Matching a target density of states at the Fermi level among crystals that contain tantalum

Which of 8 crystals that contain tantalum has a density of states at the Fermi level of 0.41 states/eV per atom, within 0.02 states/eV per atom? The density of states at the Fermi level is calculated with PBE in CP2K 2026.2, one candidate at a time. From previous calculations, the mean nearest-neighbour distance of every candidate is known. The table lists them.

| candidate | mean nearest-neighbour distance (Å) |
|---|---|
| TaCr2MoCN3 (P3m1) | 2.0858 |
| TaW (Cmmm) | 2.7839 |
| Ta2Si (I4/mcm) | 2.6064 |
| TaWC2 (P3m1) | 2.0337 |
| ZrTaCu2 (Pmma) | 2.5995 |
| TaO2 (rutile) | 2.0127 |
| LiTa2Mo (Heusler) | 2.7731 |
| TaNbS8 (P422) | 2.2843 |

Among crystals that contain tantalum, a larger mean nearest-neighbour distance has mostly gone with a higher density of states at the Fermi level in earlier results. That is used here to pick candidates.

We start with TaWC2. Its density of states at the Fermi level comes out at 0.59 states/eV per atom. Above target. Next is TaO2, chosen for its smaller mean nearest-neighbour distance (2.0127 Å), and it gives 0.41 states/eV per atom. That matches 0.41 states/eV per atom closely enough, so this crystal is the one.